Using RPBE in GPAW 26.7.0, we calculate the minimum direct gap of 8 crystals that contain oxygen one after the other until one of them comes within 0.10 eV of 3.05 eV. Before these calculations, the structures were relaxed with a different method, PBE. Below are the candidates together with their known mean atomic mass.

| candidate | mean atomic mass (u) |
|---|---|
| ZrTiPb2O6 (Amm2) | 65 |
| YNbO4 (Pmc2_1) | 41 |
| TiSiO4 (Pnc2) | 23 |
| In2O3 (R-3c) | 56 |
| Sc2ZnO4 (spinel) | 31 |
| Mn4HgO8 (C2/m) | 42 |
| Sc2HfSiO7 (Cm) | 37 |
| MgSn2O3 (P3m1) | 52 |

In crystals that contain oxygen, as earlier results show, the minimum direct gap mostly decreases as the mean atomic mass becomes higher. This served as our guide in the search.

The search begins with In2O3. Its minimum direct gap is 1.12 eV.

Too low, so we move to a lower mean atomic mass. The candidate YNbO4 has 41 u and gives 2.99 eV.

This crystal is the one the search was after. Finding it took two runs in total.